Which of the crystals of space group P-42m that contain antimony has the wanted lattice parameter c?

This example searches 9 crystals of space group P-42m that contain antimony for a lattice parameter c of 6.314 Å, within 0.020 Å. Using UPET 0.3.1 with PET-OMat-S, we calculate the candidates one by one. The table below gives the known mean atomic mass of each candidate.

```
candidate      mean atomic mass (u)
Ga2Au4Sn4BiSb                 144.4
In4Sb2AsP                     101.1
Al2GaInSb4                     90.7
In4SbAsP2                      89.7
Mg2CdCu3Sb4                    83.9
Ga4SbAs2P                      72.7
Al4Sb2AsP                      57.2
Al4SbAs2P                      51.3
Ga4Sb2AsP                      78.5
```

The choice is guided by earlier results for crystals of space group P-42m that contain antimony. In these, a higher mean atomic mass mostly comes with a larger lattice parameter c.

1. The first candidate is Ga4Sb2AsP, with a lattice parameter c of 5.937 Å.
2. Below the target: a higher mean atomic mass is needed, and In4Sb2AsP, at 101.1 u, gives 6.362 Å.
3. A straight line through the last two results puts the target at a mean atomic mass of about 98.5 u. Of the remaining candidates, Al2GaInSb4 comes nearest, with 90.7 u, and gives 6.320 Å.

This crystal therefore meets the target, and the search stops after three runs.